Worked example: which of the crystals of four elements has the wanted refractive index at 589 nm with excitons

There are 11 candidates, all of them crystals of four elements. We want one with a refractive index at 589 nm with excitons of 2.25, accurate to 0.02. The calculations use G0W0+BSE, run in VASP. The crystal structures were relaxed beforehand with HSE06.

The following table lists the mean atomic mass of each candidate, which is known beforehand.

```
candidate,structure,mean atomic mass (u)
ZrHf2TiO8,C2/m,52.0
HfGeN2O,Cc,59.0
BaSrSnO4,Cmc2_1,58.2
Zr2TiSiO8,Cmm2,32.2
BaCaSnO4,Cmc2_1,51.4
Li8TiSnO8,Amm2,19.4
Y2CdSiO6,R-3,41.4
Li8ZrSnO8,Amm2,21.9
Ba2ScTaO6,Fm-3m,59.7
Ba2TiSnO6,P4mm,53.7
Na3LiC2O6,P-6m2,16.3
```

We can use a trend found in earlier results for crystals of four elements. In these crystals, the refractive index at 589 nm with excitons is mostly higher where the mean atomic mass is higher. That guides our choice. The first candidate is ZrHf2TiO8. Its refractive index at 589 nm with excitons comes out as 2.17. We are below the target. We therefore move to a higher mean atomic mass. The candidate BaSrSnO4 has 58.2 u and gives 1.96. This is unexpected. The result for BaSrSnO4 is further from the target, although its mean atomic mass pointed the other way. Other factors besides the mean atomic mass must matter. We carry on. We are below the target. We therefore move to a higher mean atomic mass. The candidate Ba2ScTaO6 has 59.7 u and gives 2.26. The result agrees with the target 2.25 within the tolerance. The search ends with this crystal after three runs.